At which share of Sn replaced by Ge does the density of Sn2SeS3 (R-3m) reach 4.55 g/cm³, within 0.01 g/cm³? We answer this with PET-OMAD-S calculations in UPET 0.3.1. Runs are possible only at 0, 25, 50, 75 and 100 %, so the answer is limited to these settings.

A first run at 75 % yields 4.63 g/cm³. This is too high, and one run does not show which way to go. A second run at 25 % gives 4.75 g/cm³. Reversing direction, the run at 100 % returns 4.55 g/cm³. That meets the target of 4.55 g/cm³ within the tolerance. The search ends after three runs.